To find the biaxial strain in the (0001) plane at which In7Ni4Sb (R3m) has a volume per atom of 20.04 Å³, within 0.01 Å³, a series of CHGNet 0.3.0 calculations was run in the chgnet package. Runs can be performed at -1.2, 0, +1.2 and +2.4 %, and at no settings in between.

The search begins at 0 %, with a result of 19.97 Å³.
At this point the result is too low. It is known that stretching a crystal usually gives it more volume. This points the search toward +2.4 %, where the value is 20.14 Å³.
A linear estimate from the last two results places the target near +1.0 %, so the next run is at +1.2 %, the closest available setting. It yields 20.04 Å³.
Since this falls within the tolerance, the search is finished.